**Finding the right biaxial strain in the (100) plane for a chosen band gap in GeS (Pnma)**

The aim is to find the biaxial strain in the (100) plane that gives GeS (Pnma) a band gap of 1.65 eV, within 0.02 eV. This is worked out with a series of calculations using HSE06@PBE in GPAW. The crystal structures were relaxed beforehand with rev-vdW-DF2, a different method from the one used for these values. The possible settings are -1.5, -1, -0.5 and 0 %. Runs at other values are not an option.

A first calculation at -1 % yields 1.39 eV. Since the result falls short and one run says nothing about the direction, we try -0.5 %, which gives 1.51 eV. A straight line through the last two runs reaches the target at about +0.08 %. The nearest available setting is 0 %, which gives 1.64 eV. That is close enough, and the search ends.